Locating a crystal of specified mean nearest-neighbour distance among crystals of four elements

This entry seeks a crystal with a mean nearest-neighbour distance of 2.0144 Å, within 0.0300 Å, among 11 crystals of four elements. Each candidate is calculated in turn with SevenNet-0+D3(BJ), using SevenNet 0.13.0. The known mean atomic masses of the candidates are as follows.

```
candidate     structure  mean atomic mass (u)
Mg2SiGeO6            R3                  24.5
Mg2Zn3Cd2Te7        R3m                  97.3
Li4GeS2O2          Cmcm                  21.8
Bi2Sb2Se3S3          Cm                  99.5
Zn5Hg2Te6S          R3m                 109.0
Hf2TiSiO8            Pm                  46.7
LiTa2AuO6            R3                  66.2
ZrHfSi2O8          Imm2                  37.8
MgZnCo4O8         F-43m                  32.4
Cs2TiBr2Cl4        Imm2                  68.4
WMoTe2S2           P3m1                  99.9
```

In earlier results for crystals of four elements, those with a higher mean atomic mass have mostly shown a larger mean nearest-neighbour distance. The search makes use of this.

WMoTe2S2 is taken first. Its mean nearest-neighbour distance is 2.5147 Å. The result exceeds the target. The next candidate is therefore LiTa2AuO6, whose mean atomic mass is lower at 66.2 u, and it yields 2.0110 Å. This crystal meets the target within the tolerance and is the one sought, found after two runs.